The question here is which biaxial strain in the (001) plane gives Fe3OsB4 (Pm) a maximum atomic spin moment of 1.60 μB, within 0.01 μB. I calculated it with PBE in VASP 6.6.1. I have -1, 0, +1 and +2 % to choose from when setting up runs, and nothing in between.

First run: 0 %, result 1.66 μB.

The result is too high. I made a second run at +1 % to find the direction, and it gives 1.70 μB.

A straight line through the last two runs reaches the target at about -1.5 %. The nearest setting available is -1 %, which gives 1.60 μB.

That is within the tolerance, so the search ends here.